Finding the biaxial strain in the (10-10) plane that gives Sc4InN5 (R-3m) a target density

The task was to determine at which biaxial strain in the (10-10) plane Sc4InN5 (R-3m) has a density of 5.135 g/cm³ to within 0.009 g/cm³. I answered it with PET-MAD-S 1.6 runs in UPET 0.3.1. Only the settings -0.75, 0, +0.75 and +1.5 % are open to me for calculations.

At 0 %, the first result was 5.261 g/cm³. At this point the result is too high. I know that stretching a crystal usually lowers its density, so the next setting to try is +0.75 %. It gave 5.200 g/cm³.

From a straight line through the last two runs I expected the target near +1.55 %. The run at +1.5 %, the nearest setting, gave 5.140 g/cm³. The result lies within the tolerance of the target, so no further runs are needed.

For reference, I collect every run from this section below, in the order they were carried out.

```
strain (%),density (g/cm³)
0,5.261
0.75,5.200
1.5,5.140
```